### Locating a target Debye temperature among crystals that contain chlorine

Which of 11 crystals that contain chlorine has a Debye temperature of 122 K, within 7 K, is determined with PBE+D3 in CP2K, the Debye temperature being calculated for one candidate at a time. The table below lists the mean nearest-neighbour distance of the candidates as known from earlier calculations.

\begin{tabular}{lr}
\hline
candidate & mean nearest-neighbour distance (Å) \\
\hline
Li4ZnCdCl8 (F-43m) & 2.426 \\
KCl (rock salt) & 3.193 \\
NaCl (rock salt) & 2.841 \\
RbCl (rock salt) & 3.373 \\
AgCl (rock salt) & 2.772 \\
Cs3RbBr2Cl2 (I4/mmm) & 3.563 \\
CsRbCl2 (R-3m) & 3.441 \\
Li2CdCl4 (spinel) & 2.511 \\
LiCl (rock salt) & 2.547 \\
Cd3Bi2S2Cl8 (C2/m) & 2.629 \\
CsRb3Br2Cl2 (I4/mmm) & 3.468 \\
\hline
\end{tabular}

Earlier results for crystals that contain chlorine show that a larger mean nearest-neighbour distance mostly goes with a lower Debye temperature. This is used to guide the choice. The first candidate is LiCl, for which a Debye temperature of 440 K is obtained. The result exceeds the target, and a candidate with a larger mean nearest-neighbour distance is therefore chosen, namely Cs3RbBr2Cl2 (3.563 Å). It yields 121 K. For Cs3RbBr2Cl2, the result of 121 K meets the target of 122 K. The search required two runs.